The shear modulus of crystals that contain titanium and the search for a given value

I searched 14 crystals that contain titanium for a shear modulus of 163.75 GPa, allowing 6.00 GPa. The calculations were made with PET-MAD-S 1.6 in UPET 0.3.1, one candidate after another.

For each candidate, the formation energy has been calculated previously and is given in the following table.

| candidate | structure | formation energy (eV/atom) |
|---|---|---|
| TiW2SnS8 | C2/m | -0.82 |
| ZrTiSi2 | Pmc2_1 | -0.86 |
| Hf2TiTaSi8 | Pm | -0.49 |
| HfTiC2 | P4/nmm | -1.05 |
| TiVC | R3m | -0.66 |
| Ti2VC3 | Immm | -0.90 |
| TiAl4Mo | Amm2 | -0.35 |
| HfTiSi4 | F222 | -0.48 |
| TiPdSi2 | P2_1/m | -0.46 |
| ScTiN2 | R-3m | -2.12 |
| Zr2HfTi2N5 | I4/mmm | -1.93 |
| Ti2Mo2CN | Imm2 | -0.74 |
| TiTaAl6 | Cmmm | -0.41 |
| ZrHfTi2Si2Ge2 | Pm | -0.77 |

In earlier results for crystals that contain titanium, the formation energies and shear moduli mostly move in opposite directions, a higher formation energy going with a lower shear modulus. I used this when choosing among the candidates.

I began with TiAl4Mo, whose shear modulus came out as 72.69 GPa. As the value was too low, I moved to Ti2VC3, whose formation energy of -0.90 eV/atom is lower. It gave 163.97 GPa. The search can stop here, as this crystal matches the target value, 163.75 GPa.